Finding the pressure at which MgZn2O3 (Imm2) reaches a target band gap

Calculations with mBJ in VASP were used to determine the pressure at which MgZn2O3 (Imm2) attains a band gap of 3.433 eV, within 0.010 eV. All calculations were performed on structures relaxed beforehand with r2SCAN. Only the settings 0, 5, 10, 15 and 20 GPa are accessible in the present set of runs.

Our initial setting of 0 GPa gives 3.280 eV. 10 GPa was tried next, because the first run, made at the end of the range of settings, gave a value that was too low and left candidates on one side only. It gave 3.369 eV.

A straight line through the last two runs reaches the target at about 17.2 GPa. The nearest available setting, 15 GPa, gives 3.433 eV. No further settings were tried, as this value falls within the tolerance. The search thus required three runs.